The target was a band gap of 2.090 eV, within 0.090 eV. The candidates were 8 crystals of space group Cmmm. I calculated one at a time, with LDA in GPAW. All crystal structures come from an earlier relaxation with r2SCAN.

Here are the candidates with their known mean atomic masses:

```
candidate   mean atomic mass (u)
Mg3ZnO4                       25
SnPb3Te4                     156
ZrHf2Pb3O9                    81
SnPb3Se4                     132
SnPb3S4                      109
GeSnO4                        43
Al4CoNiRu2                    53
Sb                           122
```

The choice follows a trend seen for crystals of space group Cmmm: where the mean atomic mass is higher, the band gap is mostly smaller.

1. The first run was for Mg3ZnO4. It gave a band gap of 3.412 eV.
2. The value was too high, so the next candidate needed a higher mean atomic mass. Al4CoNiRu2 has 53 u. Its result was 0.000 eV.
3. The last two results, on a straight line, call for a mean atomic mass near 36 u. Among the remaining crystals, GeSnO4 is closest with 43 u. Its result was 0.957 eV.

The search came up empty after three runs. For a target of 2.090 eV, the results and the search rule say the mean atomic mass should lie between 25 u and 43 u. No untried candidate does. GeSnO4 was the closest, at 0.957 eV.